Picking a crystal from crystals of space group P6_3mc to match a set volume per atom

I want to find, among 11 crystals of space group P6_3mc, one with a volume per atom of 16.139 Å³ within 0.400 Å³. Each candidate is calculated separately with PET-OMAD-S in UPET 0.3.1. Below is the mean atomic mass of every candidate, known before the search.

| candidate | mean atomic mass (u) |
|---|---|
| ZnTe | 96.5 |
| ZnSe | 72.2 |
| CuCSN | 30.4 |
| ZnS | 48.7 |
| LiCuSb | 64.1 |
| ScTaInC | 88.2 |
| MgCdSe2 | 73.7 |
| ZnO | 40.7 |
| NaSnN | 51.9 |
| Ba3BPO7 | 47.1 |
| Cd4HgS5 | 81.1 |

I choose using a trend from earlier results for crystals of space group P6_3mc: where the mean atomic mass is higher, the volume per atom is mostly larger as well.

First I calculate NaSnN: 17.356 Å³. To bring the value down I need a lower mean atomic mass, so I calculate Ba3BPO7 (47.1 u) and find 15.952 Å³. With this I have found the crystal for the target of 16.139 Å³ after two runs.